This section looks for a minimum direct gap of 2.117 eV, within 0.100 eV, among 16 crystals of space group R3m that contain selenium. We compute the minimum direct gap of each candidate separately, with r2SCAN in the unnamed code.

The mean nearest-neighbour distance of each candidate is known from earlier calculations. The values are listed below.

```
candidate	mean nearest-neighbour distance (Å)
BeCd4Te4Se	2.6667
Mg4CdSe2S3	2.4809
MgPb3Te2Se2	3.0365
Zn2TeSe	2.5037
Cd2TeSe	2.7029
Mg2Zn3SeS4	2.3743
Cd5Te2Se2S	2.6608
ZnBe3SeS3	2.1585
Zn2SeS	2.3637
GeSnTeSe	2.8251
InHgPSe	2.5361
ZrSnSe3	2.6452
Al4CdAs4Se	2.4654
TiZnSeC	2.0634
AgSbSeS	2.7891
Cd3Hg2Se2S3	2.5743
```

Among crystals of space group R3m that contain selenium, earlier results link a larger mean nearest-neighbour distance to a smaller minimum direct gap in most cases. This guides the search.

The first candidate is ZrSnSe3. Its minimum direct gap comes out at 1.292 eV. This is too low. So a crystal with a smaller mean nearest-neighbour distance is next: Al4CdAs4Se, with a mean nearest-neighbour distance of 2.4654 Å. It gives 2.070 eV. This is the crystal that was sought.